### Search for a wanted maximum zone-centre phonon frequency without LO shift among crystals of three elements

We look for a crystal with a maximum zone-centre phonon frequency without LO shift of 508.5 cm⁻¹, within 30.0 cm⁻¹, among 11 crystals of three elements. Candidates are calculated one at a time with PET-OMAD-S, using UPET 0.3.1.

The table below lists the mean atomic mass of each candidate, which is already known.

```
candidate     structure  mean atomic mass (u)
ZrTi6N7            C2/m                  34.0
YVS4           I4_1/amd                  44.7
PdPtSi             Amm2                 109.9
Mo2SiC            P-6m2                  58.0
Ca2AgPd2           Immm                  80.2
Ga7As3P4             Cm                  59.8
Ga2InAs3          I-4m2                  79.8
K3SbS3              R3c                  47.9
Si7SnC8              Pm                  25.7
HfSi6C7             R3m                  30.8
ScNiSb     half-Heusler                  75.1
```

Among crystals of three elements, a higher mean atomic mass has mostly gone together with a lower maximum zone-centre phonon frequency without LO shift in earlier results, and the search uses this to choose the next candidate.

1. First, Si7SnC8 is calculated, giving 900.2 cm⁻¹.
2. Since the value is too high, the next choice is Ga7As3P4, with a higher mean atomic mass of 59.8 u. The result is 363.0 cm⁻¹.
3. From the last two results, a straight line reaches the target at a mean atomic mass of roughly 50.6 u. The remaining candidate closest to this is K3SbS3, at 47.9 u, and it gives 319.5 cm⁻¹.
4. Against expectation, K3SbS3 lies further from the target. The mean atomic mass alone does not decide the outcome, so the search goes on. Since the value is too low, the next choice is HfSi6C7, with a lower mean atomic mass of 30.8 u. The result is 892.6 cm⁻¹.
5. A linear estimate from the last two results places the target near a mean atomic mass of 42.3 u. The closest remaining candidate is YVS4 (44.7 u), which gives 505.9 cm⁻¹.

This crystal meets the requirement, and the search ends here.